### Setting biaxial strain in the (0001) plane to reach a chosen Fermi velocity in Ag2AuSn (P3m1)

For Ag2AuSn (P3m1), the question is which biaxial strain in the (0001) plane yields a Fermi velocity of 11.468 ×10⁵ m/s, within 0.050 ×10⁵ m/s. The answer is sought through vdW-DF-cx calculations performed with SIESTA. The runs were restricted to 0, +0.5, +1 and +1.5 %, and no other settings can be evaluated.

The search begins at 0 %, which gives 11.624 ×10⁵ m/s. An extreme setting was used for the first run, and the resulting value exceeded the target. The remaining settings all lie on one side of it. Of these, +0.5 % came next and gave 11.350 ×10⁵ m/s. The results for the adjacent settings 0 % and +0.5 % enclose the target of 11.468 ×10⁵ m/s, yet both lie outside the tolerance. The search thus ends without a match. The better of the two is +0.5 %, at 11.350 ×10⁵ m/s. Linear interpolation between the results indicates a crossing at about +0.28 %.